The aim is to identify, among 10 crystals of three elements, a crystal with a shear modulus of 94 GPa within 3 GPa, calculating the shear modulus of one candidate after another with optB88-vdW in CP2K 2026.2. Earlier calculations have already provided the mean nearest-neighbour distance of every candidate, summarised in the table that follows.

```
candidate,structure,mean nearest-neighbour distance (Å)
CdPbSe2,P4/mmm,3.020
Al2PN,P3m1,2.036
Ca3Tl2Cd,P-3m1,3.332
AuSnAs,C2,2.604
HfPbO3,cubic perovskite,2.239
Pt2NCl,P-4m2,2.162
B2PN,R3m,1.700
BaZrS3,P3m1,2.697
InCuTe2,I-42d,2.692
La2I3Cl3,Amm2,3.057
```

Earlier results for crystals of three elements point to a tendency for the shear modulus to be lower when the mean nearest-neighbour distance is larger, and the search makes use of this.

1. The first candidate is Ca3Tl2Cd, with a calculated shear modulus of 19 GPa.
2. To bring the result up, a crystal with a smaller mean nearest-neighbour distance is needed, and AuSnAs, with a mean nearest-neighbour distance of 2.604 Å, gives 23 GPa.
3. That is too low, so a crystal with a smaller mean nearest-neighbour distance is chosen next: B2PN, whose mean nearest-neighbour distance is 1.700 Å. It gives 183 GPa.
4. The last two results, taken on a straight line, point to a mean nearest-neighbour distance of about 2.203 Å, so HfPbO3 is chosen, whose mean nearest-neighbour distance of 2.239 Å is closest among those left. It gives 94 GPa.

This result lies within the tolerance, and the crystal is the one sought.